It is to be determined at which strain along [001] under uniaxial stress the density of SrCaO4 (I422) reaches 4.19 g/cm³, within 0.01 g/cm³. This is answered by calculations with PBEsol in the unnamed code. Calculations can be performed only at -1.5, 0, +1.5 and +3 %.

Starting at 0 %, the first result is 4.29 g/cm³.

The next setting is +3 %, since the value so far is too high and stretching a crystal usually lowers its density. The run with +3 % returns 4.20 g/cm³. This is within the tolerance around the target of 4.19 g/cm³, and the search is ended after two runs.